The question addressed here is what strain along [010] under uniaxial stress gives ZnCd2SeS2 (Imm2) a mean nearest-neighbour distance of 2.4068 Å, within 0.0005 Å. It is answered by a sequence of PBEsol calculations in VASP. Calculations are available only at the following settings: -3.6, -2.4, -1.2 and 0 %.

The first run, at 0 %, gives 2.4100 Å.

So far the result is too high. It is known that stretching a crystal usually moves its atoms apart. The search therefore moves to -2.4 %, which yields 2.4027 Å.

The straight line defined by the last two runs meets the target at approximately -1.1 %. The next run is therefore made at -1.2 %, the nearest available setting, giving 2.4066 Å.

This is close enough to the target of 2.4068 Å to satisfy the tolerance. The search therefore ends, having required three runs.